Target: lattice parameter b of ZnSe (wurtzite) equal to 7.61 Å ± 0.03 Å, varying the share of Zn replaced by Hg. Method: MACE-MPA-0, run in MACE 0.3.16. Calculations are available only at the following settings: 0, 25, 50, 75 and 100 %.

A first calculation at 50 % returns 7.39 Å.

Too low. With one point the direction is undetermined, so the next run is at 100 %: 7.71 Å.

Assuming a straight line through the last two results, the target lies near 84 %. The run is made at the closest available setting, 75 %, and gives 7.54 Å.

Settings 75 % and 100 % are adjacent, and the target 7.61 Å falls between their results. Neither lies within the tolerance. Closest setting: 75 %, with 7.54 Å. Estimated setting for the target, by linear interpolation: about 85 %.